**Crystals that contain tin screened by density**

We seek, among 9 crystals that contain tin, one whose density is 4.574 g/cm³ within 0.200 g/cm³, calculating the density of one candidate at a time with PBE in VASP.

The mean atomic mass of each candidate is already known:

```
candidate,structure,mean atomic mass (u)
Sn2BiSb3Te8,Pm,131
GeSnSb2TeSe4,Cm,98
CoCu2SnS4,C2,54
Co2NiSn6,P-3m1,99
BaZrNbSnO6,P4mm,54
MgSnTeSe,P3m1,87
Li2WSnS6,R3,51
CaSnO2,R3m,48
ZrHfNi2Sn2,R3m,104
```

Earlier results for crystals that contain tin show that those with a higher mean atomic mass mostly have a higher density. This guides the choice among the candidates.

The first candidate is ZrHfNi2Sn2. Its density: 8.993 g/cm³. Above the target, so the choice moves to a lower mean atomic mass. CaSnO2 (48 u) gives 4.516 g/cm³. The target is 4.574 g/cm³, and this crystal meets it. Total: two runs.